Screening films with (11-20) faces that contain arsenic for a target ionisation energy

This search looks for an ionisation energy of 4.993 eV, within 0.040 eV, among 11 films with (11-20) faces that contain arsenic. Each candidate is calculated in turn, using LDA in GPAW. The crystal structures were relaxed with PBEsol before these calculations. Below is the band gap for each candidate. These values come from earlier calculations.

```
candidate            crystal structure                    film  band gap (eV)
AlGaInAs3(11-20)                  P3m1                   8.2 Å           1.04
Ga4Sb2AsP(11-20)                     –   8 Å, P at the surface           0.78
CdGeAsP(11-20)                     R3m                   4.1 Å           1.10
AlInSbAs(11-20)                   P3m1                  13.0 Å           0.73
GaInAsN(11-20)                    P3m1                   7.5 Å           0.57
AlGaAsN(11-20)                    P3m1                   7.1 Å           0.48
SrZnCdAs2(11-20)                  P3m1                   8.6 Å           0.47
AlGaAsP(11-20)                       –   8 Å, P at the surface           1.10
Ga2In2SbAsN2(11-20)                  –  7 Å, Sb at the surface           0.17
BeGeAsP(11-20)                     R3m                   3.8 Å           1.14
Al2GaAs3(11-20)                   P3m1                   8.0 Å           1.05
```

The search relies on a rule for films with (11-20) faces that contain arsenic. From earlier results, those with a larger band gap mostly show a higher ionisation energy.

1. The first candidate is AlGaInAs3(11-20). Its ionisation energy comes out as 5.300 eV.
2. Too high. We pick a candidate with a smaller band gap, Ga4Sb2AsP(11-20) (0.78 eV). The result is 5.021 eV.

The search is complete. This is the crystal it was looking for.